Calculations with PBE in VASP are run on 9 crystals of space group R3 in turn. The aim is a formation energy of -0.379 eV/atom. The tolerance is 0.090 eV/atom. Earlier calculations give the volume per atom for every candidate. They are listed below.

```
candidate  volume per atom (Å³)
Cu2GeSnO6                 10.98
ScInBi2O6                 14.56
Pt4Pb7Sb                  26.23
GaIn3Se6                  25.61
LaTaPb2O6                 16.17
Ru4GeSn3                  16.89
GaInO3                    11.62
GdAl2GaO6                 10.43
Mn3FeGe4                  13.28
```

The choice of candidates is guided by earlier results for crystals of space group R3. In these, the formation energy is mostly higher when the volume per atom is larger.

The first candidate is LaTaPb2O6. Its formation energy comes out as -2.321 eV/atom. The result lies below the target. The search moves to a larger volume per atom. The next candidate is Pt4Pb7Sb, with 26.23 Å³. It yields -0.176 eV/atom. A straight line through the last two results puts the target at a volume per atom of about 25.28 Å³. Among the remaining candidates, GaIn3Se6 comes nearest, at 25.61 Å³. It gives -0.441 eV/atom. Its result matches the target of -0.379 eV/atom within the tolerance. This crystal is the one sought.